## Screening sheets that contain tungsten by energy above the bulk

The search covers 10 sheets that contain tungsten, looking for an energy above the bulk of 0.620 J/m² give or take 0.020 J/m². Each candidate is calculated in turn, with PET-OMAD-S+D3(BJ) in UPET.

The table lists the layer spacing for each candidate, taken from earlier calculations.

| candidate | form | layer spacing (Å) |
|---|---|---|
| W2Se3S | 2 layers | 6.18 |
| W5Se4S6 | 2 layers | 6.05 |
| WPBr | 2 layers | 6.26 |
| Cu2WS4 | 3 layers | 4.80 |
| W2TeS3 | 2 layers | 6.26 |
| WMoO4 | 2 layers | 5.05 |
| WMoTe2S2 | 3 layers | 6.22 |
| WO2 | 4 layers | 5.03 |
| WMoTeSe3 | 2 layers | 6.42 |
| W2Mo2SeS7 | 2 layers | 5.90 |

For sheets that contain tungsten, earlier results link a larger layer spacing with a higher energy above the bulk in most cases. That trend steers the choice of candidate.

Starting with WPBr, the result is 1.055 J/m².

That is too high, so next comes a crystal with a smaller layer spacing: WO2, at 5.03 Å. It gives 0.668 J/m².

A straight line through the last two results puts the target at a layer spacing of about 4.88 Å. Of those left, Cu2WS4 comes nearest (4.80 Å) and gives 0.619 J/m².

The crystal matches the target of 0.620 J/m², so no further crystals need checking.